Which of 9 crystals of two elements has a maximum zone-centre phonon frequency without LO shift of 287.46 cm⁻¹, within 20.00 cm⁻¹? We calculate the maximum zone-centre phonon frequency without LO shift for one candidate at a time with PBEsol in VASP. For each candidate the mean nearest-neighbour distance is already known from previous calculations, as shown below.

| candidate | structure | mean nearest-neighbour distance (Å) |
|---|---|---|
| Ga2Cu | P4/mmm | 2.5122 |
| Al3In | P-6m2 | 2.8643 |
| LiZn | Fd-3m | 2.6237 |
| Nb2O5 | P2/m | 1.9193 |
| BeO | P4_2/mnm | 1.6180 |
| CaGa6 | Pm-3m | 2.5929 |
| LiRh | WC type | 2.6251 |
| K2Pt | antifluorite | 3.2415 |
| Al3Ag | Cu3Au type | 2.8525 |

For crystals of two elements, earlier results link a larger mean nearest-neighbour distance to a lower maximum zone-centre phonon frequency without LO shift in most cases. The choice of candidates follows this rule.

We start with Nb2O5 and obtain a maximum zone-centre phonon frequency without LO shift of 806.58 cm⁻¹.

Since the value is above the target, the next choice is Al3Ag, whose mean nearest-neighbour distance is larger at 2.8525 Å. The result is 286.45 cm⁻¹.

The result matches the target of 287.46 cm⁻¹, so this is the crystal sought. The search ends after two runs.